Biaxial strain in the (001) plane needed for a given band gap in Si (diamond)

The band gap of Si (diamond) is to be brought to 0.451 eV, within 0.020 eV, by varying the biaxial strain in the (001) plane. Each run is a PBE calculation in ABINIT. Runs are possible only at the following settings: 0, +1, +2 and +3 %.

Starting at 0 %, the result is 0.625 eV. The value from the first run, taken at an end of the range, is too high. This leaves the settings on one side only, and +1 % comes next, giving 0.464 eV. This lies within the tolerance of the target, so no further run is needed. Total: two runs.